Target: a density of 2.386 g/cm³ for Si3SnO8 (R3m), within 0.007 g/cm³. Calculations with rigid-ion Morse in LAMMPS 22 Jul 2025 search over pressure. Runs can be made at 0, 2.5, 5 and 7.5 GPa and at no other settings.

The search starts at 0 GPa and gets 2.333 g/cm³.

The current value is too low. As pressure raises the density, the search steps to 2.5 GPa and obtains 2.384 g/cm³. The result lies within tolerance, and the search is complete after two runs.